**Selection of films with (010) faces by surface energy**

The question considered here is which of 12 films with (010) faces has a surface energy of 1.03 J/m², within 0.06 J/m². The surface energy is calculated for one candidate at a time with HSE06 in VASP.

The table below gives, for each candidate, the mean nearest-neighbour distance obtained in earlier calculations.

| candidate | crystal structure | film | mean nearest-neighbour distance (Å) |
|---|---|---|---|
| Al4Sb2AsP(010) | Cm | 10.4 Å | 2.448 |
| Al3Ga3Sb2As3P(010) | Cm | 18.4 Å | 2.450 |
| InAlN2(010) | Pna2_1 | 13.3 Å | 1.921 |
| Cu2SiSeS2(010) | Imm2 | 22.0 Å | 2.196 |
| SiGeN2O(010) | Cc | 8.5 Å | 1.673 |
| AlGa2As2P(010) | Imm2 | 5.9 Å | 2.395 |
| ZnInAgTe3(010) | Cm | 6.7 Å | 2.671 |
| KTlO(010) | C2/m | 5.4 Å | 2.331 |
| Al2BAs3(010) | Imm2 | 5.7 Å | 2.243 |
| CaAl2O4(010) | P2_1/m | 5.7 Å | 1.924 |
| NbAlO4(010) | P2_12_12 | 7.4 Å | 1.856 |
| Al4GaAsP4(010) | Cm | 3.9 Å | 2.296 |

Earlier results for films with (010) faces show that those with a larger mean nearest-neighbour distance mostly have a lower surface energy. This guides the choice of candidates.

1. The first candidate is NbAlO4(010), for which the surface energy comes out as 1.28 J/m².
2. As the result exceeds the target, the next candidate should have a larger mean nearest-neighbour distance. CaAl2O4(010), with 1.924 Å, gives 1.02 J/m².

This value agrees with the target of 1.03 J/m² within the tolerance, so this crystal is the one sought.